I ask which of 9 films with (11-20) faces has an electron affinity of 4.17 eV, within 0.06 eV, and calculate the electron affinity for one candidate at a time with PBEsol in SIESTA 5.4.2. The structures used here had been relaxed beforehand with LDA, not with the method of the calculations themselves.

The following table collects the band gaps of the candidates, taken from earlier calculations.

| candidate | crystal structure | film | band gap (eV) |
|---|---|---|---|
| Zn5TeSe4(11-20) | R3m | 4.0 Å | 2.932 |
| NaNbO3(11-20) | R3c | 8.1 Å | 2.779 |
| KScO2(11-20) | R-3m | 7.9 Å | 3.108 |
| SiGe2C(11-20) | R3m | 3.5 Å | 0.722 |
| CdPbTe2(11-20) | R-3m | 8.7 Å | 0.473 |
| In3AsP2(11-20) | P3m1 | 8.3 Å | 1.241 |
| GaInSbAs(11-20) | P3m1 | 6.4 Å | 0.359 |
| LiNbO3(11-20) | R3c | 10.1 Å | 3.052 |
| GaInN2(11-20) | – | 8 Å, In at the surface | 0.867 |

In earlier results for films with (11-20) faces, crystals with a larger band gap mostly had a smaller electron affinity. I rely on this when picking the next candidate. For GaInSbAs(11-20), the first candidate, the result is 4.49 eV. That is too high, so I turn to a crystal with a larger band gap: CdPbTe2(11-20), whose band gap is 0.473 eV. It gives 4.19 eV. With this result the crystal matches the target, and I stop.